Objective: identify which of 13 crystals of space group R3m has a bulk modulus of 46.1 GPa, within 3.0 GPa. The bulk modulus is calculated for one candidate at a time with LDA in CP2K 2026.2.

The candidates and their mean nearest-neighbour distance, as obtained in earlier calculations:

```
candidate   mean nearest-neighbour distance (Å)
Ga4TeSe2S                                2.4371
AlBP2                                    2.0619
InBP2                                    2.1051
SiGe9                                    2.4043
ScBiTe2S                                 2.8158
BiSbTe2Se                                2.9829
Zn2TeS                                   2.3798
Hg2TeS                                   2.5910
GaBP2                                    2.0553
Al3GaSbAs3                               2.4584
MoSeS                                    2.4290
CdPbSeS                                  2.7876
MoAsBr                                   2.5422
```

Among crystals of space group R3m, a larger mean nearest-neighbour distance has mostly gone with a lower bulk modulus in earlier results. The next candidate is chosen on this basis.

For Al3GaSbAs3, the first crystal calculated, the bulk modulus comes out as 67.9 GPa. Since the value exceeds the target, the search moves to a larger mean nearest-neighbour distance. CdPbSeS, at 2.7876 Å, gives 66.0 GPa. To lower the result, BiSbTe2Se is chosen, whose mean nearest-neighbour distance is larger (2.9829 Å). Its value is 45.3 GPa. This crystal meets the criterion, which concludes the search.